Which of 12 crystals that contain carbon has an elastic constant C11 of 239 GPa, within 10 GPa? To answer this, we run PET-MAD-S 1.6 calculations in UPET, one candidate at a time.

Earlier calculations give the formation energy of each candidate, as listed below.

| candidate | formation energy (eV/atom) |
|---|---|
| TiTa2CN2 (P-6m2) | −1.16 |
| WSiC2 (R3m) | 0.21 |
| Nb5C2N3 (R-3m) | −0.99 |
| HfTa2NbC4 (I4/mmm) | −0.83 |
| Hf6AlSiC4 (P-6m2) | −0.95 |
| VWC (I-4m2) | −0.24 |
| GeSn2C (P3m1) | 0.62 |
| Si4GeSnC2 (P3m1) | 0.37 |
| Si6GeC3 (R3m) | 0.29 |
| ZrMoCN (R3m) | −0.85 |
| Nb5MoP3C3 (P3m1) | −0.62 |
| Hf2Ta3C5 (I4/mmm) | −0.89 |

To choose the next candidate, I rely on earlier results for crystals that contain carbon: those with a higher formation energy mostly have a lower elastic constant C11.

Our first calculation treats VWC and gives an elastic constant C11 of 493 GPa.

Since the last value is too high, the next candidate is GeSn2C, with a higher formation energy of 0.62 eV/atom. We obtain 118 GPa.

The last two results suggest, by a straight line, a formation energy of about 0.34 eV/atom for the target. Among the candidates left, Si4GeSnC2 (0.37 eV/atom) is nearest, and its result is 180 GPa.

From a linear estimate based on the last two results, we expect the target near a formation energy of 0.13 eV/atom. The nearest remaining candidate is WSiC2, at 0.21 eV/atom, which yields 403 GPa.

A straight line through the last two results places the target at a formation energy of about 0.33 eV/atom. Of the remaining candidates, Si6GeC3 comes closest (0.29 eV/atom), and it gives 207 GPa.

The search toward the target of 239 GPa ends without a match. Based on the results and the rule I follow, the formation energy should lie between 0.21 eV/atom and 0.29 eV/atom, but none of the candidates I have not yet tried falls there. The closest value belongs to Si6GeC3: 207 GPa.